# Searching crystals that contain potassium for a crystal with a given band gap

Which of 16 crystals that contain potassium has a band gap of 2.57 eV, within 0.20 eV? We calculate the band gap one candidate at a time with PBEsol in GPAW 26.7.0. The following table collects the formation energy of the candidates from earlier calculations.

```
candidate  structure  formation energy (eV/atom)
K4SnP2          R-3m                     -0.1568
KIn3           Fm-3m                     -0.0272
KLaZr2O6        Amm2                     -3.2822
KNa5Sb2         P3m1                     -0.4200
KCo2SbAs        I4mm                     -0.2808
K2CuAsCl6      Fm-3m                     -1.2067
KBO2           Fd-3m                     -2.1388
K3Ag3As2        R-3m                     -0.3322
KSc2AgSe4       P2/m                     -1.3057
KSiB12        P4/mmm                      0.2177
CsKSnCl6    P4_2/mmc                     -1.5743
CsKGeH6O6         R3                     -1.3903
KNaF2           R-3m                     -2.6733
Rb2KF3          C2/c                     -2.6701
K2AgWBr6       Fm-3m                     -0.8558
KYTi2O6       P4/mmm                     -3.0665
```

Earlier results for crystals that contain potassium show that those with a higher formation energy mostly have a smaller band gap, and this guides the choice.

The search begins with K2CuAsCl6. Its band gap is 0.40 eV. The last value lies below the target, so the next candidate needs a lower formation energy. We choose KBO2 (-2.1388 eV/atom), which gives 5.80 eV. A linear estimate from the last two results suggests a formation energy of roughly -1.5813 eV/atom. The closest remaining candidate is CsKSnCl6, with -1.5743 eV/atom, whose calculation yielded 2.47 eV. With this result the crystal matches 2.57 eV, and the search stops after three runs.